At which pressure does the mean nearest-neighbour distance of Ca2TiSnO6 (P4/mmm) reach 2.0919 Å, within 0.0020 Å? Calculations with r2SCAN in VASP answer this. The available settings are limited to 0, 3, 6, 9 and 12 GPa.

Starting at 0 GPa gives a value of 2.1011 Å. It is known that pressure usually brings the atoms closer together. The value so far being too high, 6 GPa was chosen next and gave 2.0810 Å. A straight line through the last two runs reaches the target at about 2.7 GPa. The nearest available setting, 3 GPa, gives 2.0907 Å. This is within the tolerance. The search ends after three runs.